## Worked example: searching sheets that contain zirconium for a given band gap

Using CP2K and optB88-vdW, the band gap of 16 sheets that contain zirconium is calculated candidate by candidate until one reaches 0.74 eV within 0.08 eV.

The mean nearest-neighbour distance of each candidate is known from earlier calculations and is listed in the table below.

```json
[
  {"candidate": "ZrHfSn2Se8", "form": "single layer", "mean nearest-neighbour distance (Å)": 2.7158},
  {"candidate": "Zr2PtSnS8", "form": "single layer", "mean nearest-neighbour distance (Å)": 2.4891},
  {"candidate": "ZrHfSnS6", "form": "single layer", "mean nearest-neighbour distance (Å)": 2.5303},
  {"candidate": "ZrO2", "form": "single layer", "mean nearest-neighbour distance (Å)": 2.1292},
  {"candidate": "ZrTe2", "form": "single layer", "mean nearest-neighbour distance (Å)": 2.9278},
  {"candidate": "ZrHfSnSe5S", "form": "single layer", "mean nearest-neighbour distance (Å)": 2.6309},
  {"candidate": "ZrHfTe2Se2", "form": "single layer", "mean nearest-neighbour distance (Å)": 2.7622},
  {"candidate": "Zr3Te2Se3S", "form": "single layer", "mean nearest-neighbour distance (Å)": 2.7062},
  {"candidate": "Zr2HfTiSe8", "form": "single layer", "mean nearest-neighbour distance (Å)": 2.6436},
  {"candidate": "ZrNCl", "form": "single layer", "mean nearest-neighbour distance (Å)": 2.3522},
  {"candidate": "ZrSnSe4", "form": "single layer", "mean nearest-neighbour distance (Å)": 2.7351},
  {"candidate": "ZrSnS4", "form": "3 layers", "mean nearest-neighbour distance (Å)": 2.5802},
  {"candidate": "ZrHf2S6", "form": "2 layers", "mean nearest-neighbour distance (Å)": 2.5518},
  {"candidate": "ZrHfSnSeS5", "form": "single layer", "mean nearest-neighbour distance (Å)": 2.5531},
  {"candidate": "ZrHfS4", "form": "2 layers", "mean nearest-neighbour distance (Å)": 2.5545},
  {"candidate": "ZrIN", "form": "single layer", "mean nearest-neighbour distance (Å)": 2.4737}
]
```

To guide the choice, we use a trend from earlier results for sheets that contain zirconium: those with a larger mean nearest-neighbour distance mostly have a smaller band gap.

For Zr3Te2Se3S, the first candidate, the result is 0.00 eV. Too low, then. Next is ZrSnS4, whose mean nearest-neighbour distance of 2.5802 Å is smaller, and it yields 0.00 eV. As the value falls short of the target, the next candidate should have a smaller mean nearest-neighbour distance. This is ZrIN, at 2.4737 Å, which gives 0.76 eV. Since this crystal meets the target, the search is complete after three runs.